Here, 11 crystals of two elements are candidates for a maximum zone-centre phonon frequency without LO shift of 813.9 cm⁻¹, with a tolerance of 30.0 cm⁻¹. Their maximum zone-centre phonon frequencies without LO shift are calculated singly with LDA, run in GPAW 26.7.0, until one fits. Earlier calculations provide the volume per atom of each candidate, as listed below.

```json
[
  {"candidate": "TaB2", "structure": "P6/mmm", "volume per atom (Å³)": 8.838},
  {"candidate": "Zr2Au", "structure": "I4/mmm", "volume per atom (Å³)": 19.949},
  {"candidate": "Sn3N4", "structure": "P6_3/m", "volume per atom (Å³)": 15.995},
  {"candidate": "InP", "structure": "zinc blende", "volume per atom (Å³)": 24.588},
  {"candidate": "YAu3", "structure": "Cu3Au type", "volume per atom (Å³)": 19.122},
  {"candidate": "TiMo", "structure": "Cmmm", "volume per atom (Å³)": 14.963},
  {"candidate": "SiC", "structure": "P6_3/mmc", "volume per atom (Å³)": 14.114},
  {"candidate": "GeO2", "structure": "P3_121", "volume per atom (Å³)": 12.910},
  {"candidate": "YB2", "structure": "P6/mmm", "volume per atom (Å³)": 11.516},
  {"candidate": "MnFe2", "structure": "CdI2 type", "volume per atom (Å³)": 9.799},
  {"candidate": "CaSn", "structure": "Cmcm", "volume per atom (Å³)": 28.135}
]
```

The choice of candidates is guided by a trend seen in earlier results for crystals of two elements, in which a larger volume per atom is mostly accompanied by a lower maximum zone-centre phonon frequency without LO shift.

Beginning with YAu3, the maximum zone-centre phonon frequency without LO shift is found to be 154.8 cm⁻¹. The last result lies below the target, which points to a crystal with a smaller volume per atom. MnFe2, at 9.799 Å³, produces 302.3 cm⁻¹. The result falls short of the target, and the search turns to a smaller volume per atom. The choice is TaB2, at 8.838 Å³, which yields 826.5 cm⁻¹. The result identifies this crystal as the one sought, which concludes the search.